Task: find the biaxial strain in the plane normal to [111] at which the pressure of Cu (fcc) reaches 3.7 GPa, within 0.4 GPa. Each run calculates the pressure with PBEsol in the unnamed plane-wave code. Runs are possible only at -2.5, -2.08, -1.67, -1.25, -0.83, -0.42, +0.42, +0.83, +1.25, +1.67, +2.08 and +2.5 %.

A first run at +0.83 % yields -1.7 GPa.

The value is too low, and stretching a crystal lowers the pressure in it. The next setting is therefore -1.67 %, with a result of 4.0 GPa.

This meets the target 3.7 GPa within the tolerance. The search ends here, after two runs.